Which of 11 films that contain palladium has a maximum atomic spin moment of 3.054 μB, within 0.100 μB? I calculate the maximum atomic spin moment one candidate at a time with PBE in GPAW. Known densities of states near the Fermi level from earlier calculations, one per candidate:

| candidate | crystal structure | film | DOS within 0.2 eV of the Fermi level (states/eV per atom) |
|---|---|---|---|
| Co2Pd3(001) | – | 10 Å, Co at the surface | 1.186 |
| Co2PdPt(110) | Pmmm | 6.5 Å | 1.131 |
| MnCoPd2(110) | Pmmm | 4.4 Å | 1.016 |
| FePd(110) | P4/mmm | 7.7 Å | 0.950 |
| Pd2Pt2Ru(100) | – | 8 Å, Ru at the surface | 1.557 |
| CoPd(111) | – | 8 Å, Pd at the surface | 0.918 |
| Co2Ni2PdPt(001) | – | 13 Å, Pd at the surface | 1.265 |
| Fe2Ni2Pd(001) | – | 13 Å, Pd at the surface | 0.917 |
| Ni2Pd(111) | – | 12 Å, Pd at the surface | 1.457 |
| Fe3Pd(010) | Cmmm | 4.2 Å | 0.901 |
| MnZnPd2(110) | Pmmm | 4.5 Å | 0.427 |

Guide for the choice: in earlier results for films that contain palladium, crystals with a higher density of states near the Fermi level have mostly had a smaller maximum atomic spin moment. First, Pd2Pt2Ru(100): 1.112 μB. Since the value falls short, I move to a lower density of states near the Fermi level and choose FePd(110) (0.950 states/eV per atom). The result is 3.095 μB. This crystal fits the requirement. Search complete.